My aim was to find a crystal among 12 single layers that contain oxygen with a minimum direct gap of 2.318 eV, allowing a deviation of 0.070 eV. Each candidate was calculated separately with PBE in the unnamed plane-wave code. For each candidate, the mean nearest-neighbour distance is known from earlier calculations, as shown in the following table.

| candidate | mean nearest-neighbour distance (Å) |
|---|---|
| Au2SO4 | 1.66 |
| ZnPb2O3 | 2.18 |
| Ge5SnO6 | 2.01 |
| Bi4Te3O3 | 2.57 |
| La2Se2O | 2.66 |
| Bi2S2O | 2.52 |
| SnPb5O6 | 2.29 |
| MgSn2O3 | 2.12 |
| WMoO6 | 1.78 |
| Ba5SnO6 | 2.41 |
| Cd5SnO6 | 2.20 |
| Bi2Se2O | 2.61 |

Since earlier results for single layers that contain oxygen show that a larger mean nearest-neighbour distance mostly means a smaller minimum direct gap, I used the mean nearest-neighbour distance to decide where to look next.

My first calculation was for Bi4Te3O3, with a result of 0.571 eV. This was too low, so I chose a crystal with a smaller mean nearest-neighbour distance next: WMoO6, whose mean nearest-neighbour distance is 1.78 Å. It gave 2.303 eV. This crystal matches the target of 2.318 eV within the tolerance, which ended my search.